## Searching films with (010) faces for a crystal with a chosen minimum direct gap

The task is to pick out, among 12 films with (010) faces, one with a minimum direct gap of 0.685 eV, within 0.100 eV. Each candidate is calculated in turn with PBEsol in VASP. Earlier calculations already provide the mean nearest-neighbour distance of each candidate, listed in the table below.

| candidate | crystal structure | film | mean nearest-neighbour distance (Å) |
|---|---|---|---|
| Sb4Te5Se(010) | Cm | 4.2 Å | 2.722 |
| Cd2SeS(010) | Pmc2_1 | 7.3 Å | 2.538 |
| ZrTiS4(010) | P2_1/m | 7.3 Å | 2.316 |
| Sc2GaN3(010) | Immm | 6.7 Å | 2.162 |
| HfSnO4(010) | P2_1/m | 3.4 Å | 1.980 |
| SnSiO4(010) | Pc | 10.7 Å | 1.686 |
| InTe(010) | C2/m | 8.8 Å | 2.837 |
| YTaO4(010) | P2/c | 10.8 Å | 1.959 |
| KCSN(010) | – | 13 Å, S at the surface | 1.713 |
| Al2In2AsN3(010) | Cm | 7.0 Å | 1.987 |
| Al6SbAs3P2(010) | Cm | 12.1 Å | 2.409 |
| SiGeN2O(010) | Cm | 8.9 Å | 1.691 |

Earlier results for films with (010) faces offer a useful guide: among them, a larger mean nearest-neighbour distance mostly goes with a smaller minimum direct gap. That pattern shapes the choice of which candidate to try.

To start with, Al6SbAs3P2(010) is calculated and gives 1.113 eV. Since the value is above the target, the search moves to a crystal with a larger mean nearest-neighbour distance, namely Cd2SeS(010) (2.538 Å), which gives 1.319 eV. Contrary to the rule of thumb, Cd2SeS(010) lands further from the target, a reminder that the mean nearest-neighbour distance does not tell the whole story. The search continues from here. Being too high, the result points towards a larger mean nearest-neighbour distance, so Sb4Te5Se(010) is tried next. Its mean nearest-neighbour distance is 2.722 Å, and it yields 1.253 eV. That is too high, so the next candidate should have a larger mean nearest-neighbour distance: InTe(010), with 2.837 Å. It gives 0.660 eV. That is within the tolerance, so this crystal is the one the search was looking for, found after four runs.